A crystal with a prescribed formation energy from among crystals that contain rhenium

Which of 11 crystals that contain rhenium reaches a formation energy of −0.36 eV/atom, within 0.03 eV/atom? To answer this, I computed the formation energy of one candidate at a time with rev-vdW-DF2 in VASP.

The mean nearest-neighbour distance of every candidate is known from earlier calculations and is given in the following table.

| candidate | structure | mean nearest-neighbour distance (Å) |
|---|---|---|
| ReWTe3Se | P3m1 | 2.662 |
| Re2Te3S | P3m1 | 2.608 |
| ReSnTe2S2 | P-6m2 | 2.685 |
| ReMoS4 | P2_1/m | 2.394 |
| ReTe2 | R3m | 2.702 |
| ReTeS | P6_3mc | 2.511 |
| Re3WTe7S | Pm | 2.648 |
| ReMoTe4 | P2_1/m | 2.715 |
| VReSe2S2 | P-6m2 | 2.441 |
| ReSnSeS3 | P3m1 | 2.519 |
| ReSnSe4 | P-3m1 | 2.633 |

Among crystals that contain rhenium, a larger mean nearest-neighbour distance has in earlier calculations mostly gone together with a higher formation energy, and I relied on this to choose the next candidate. The search opened with ReTeS, which yielded −0.08 eV/atom. This is too high, so I turned to a crystal with a smaller mean nearest-neighbour distance: ReMoS4, whose mean nearest-neighbour distance is 2.394 Å. It gave −0.73 eV/atom. Drawing a straight line through the two most recent points, I expect the target at a mean nearest-neighbour distance of roughly 2.461 Å. I therefore calculated VReSe2S2, whose mean nearest-neighbour distance of 2.441 Å is the closest left, and obtained −0.56 eV/atom. The search did not yield a crystal with the target value of −0.36 eV/atom. From the trend in my results and the rule I followed, the mean nearest-neighbour distance of such a crystal should lie between 2.441 Å and 2.511 Å, but no candidate that I have not yet computed falls there. The closest was VReSe2S2, with −0.56 eV/atom.